### Identification of a crystal with a given formation energy among crystals that contain tantalum

This section searches 12 crystals that contain tantalum for a formation energy of -0.867 eV/atom within 0.100 eV/atom, calculating one candidate at a time with LDA in SIESTA.

Values of the mean nearest-neighbour distance are available for every candidate from prior calculations. They are given in the table.

```
candidate   structure  mean nearest-neighbour distance (Å)
NaTaO2       P6_3/mmc                                 2.16
Ta3Pd2         I4/mmm                                 2.71
Ta3W5            Pmmm                                 2.73
TiTaSiC           R3m                                 2.26
Ta5NbW6            Cm                                 2.72
TaMo3Te7Se       P3m1                                 2.70
Ba3CaTa2O9      P-3m1                                 2.16
TaNbP2             Pc                                 2.50
TaV7N8           Fmm2                                 2.04
TaNb3C4         P-6m2                                 2.12
Rb3TaNb2O9         Cm                                 2.10
Ta3NbBr4N4       P3m1                                 2.23
```

In earlier results for crystals that contain tantalum, the mean nearest-neighbour distance and the formation energy mostly rise together, a larger mean nearest-neighbour distance corresponding to a higher formation energy. This trend directs the search.

For TaV7N8, the first candidate, the calculation gives -1.814 eV/atom. The result falls short of the target. The next candidate is therefore TiTaSiC, whose mean nearest-neighbour distance is larger at 2.26 Å. Its result is -0.673 eV/atom. By a linear estimate, the target corresponds to a mean nearest-neighbour distance of about 2.22 Å. The candidate nearest to this, Ta3NbBr4N4 at 2.23 Å, yields -0.932 eV/atom. With this result the search among the crystals is complete, after three runs.